Using HSE06@PBE in GPAW, we vary the biaxial strain in the (0001) plane for K3Li3AsP (R3m) until its band gap comes to 1.81 eV, within 0.01 eV. The structures used here come from an earlier relaxation with PBEsol. We can run the calculations at -0.8, 0, +0.8 and +1.6 %, and at no other settings.

The first run, at 0 %, gives 1.77 eV. The result lies too low. A single run shows no direction, so we add one at -0.8 %, giving 1.81 eV. The result lies within the tolerance, and the search is done after two runs.